The task is to find, among 8 crystals that contain titanium, one with a shear modulus of 75.2 GPa, within 2.0 GPa. Candidates are calculated one by one with PET-OMat-S in UPET.

We start from known values. Earlier calculations give the following volume per atom for the candidates:

| candidate | structure | volume per atom (Å³) |
|---|---|---|
| TiMoSi3Ge | Amm2 | 14.3 |
| Ti2RuMo | Heusler | 15.2 |
| Ti2GaSeS2 | C2 | 17.1 |
| TiMn2SnO6 | R3 | 11.9 |
| TiZnCu2Se2S2 | Ama2 | 20.8 |
| Ti2AlNi2P | R3m | 14.7 |
| Zr2TiSnS8 | C2/m | 23.2 |
| Ti5Al4Cu | P4/mmm | 15.8 |

In crystals that contain titanium, the shear modulus is mostly lower where the volume per atom is larger. Earlier results show this, and we use it to choose.

The search begins with Ti2AlNi2P, whose shear modulus is 78.1 GPa. Since the result is too high, the next candidate has a larger volume per atom. This is Ti5Al4Cu, with 15.8 Å³. Its result: 55.0 GPa. A straight line through the last two results puts the target at a volume per atom of about 14.8 Å³. Of the candidates left, Ti2RuMo comes nearest, at 15.2 Å³. It gives 57.0 GPa. After three runs, no crystal was found. The wanted crystal should have a volume per atom from 14.7 Å³ to 15.2 Å³. This follows from the results and from the rule that guided the search. None of the remaining candidates falls in that window. The nearest value came from Ti2AlNi2P: 78.1 GPa.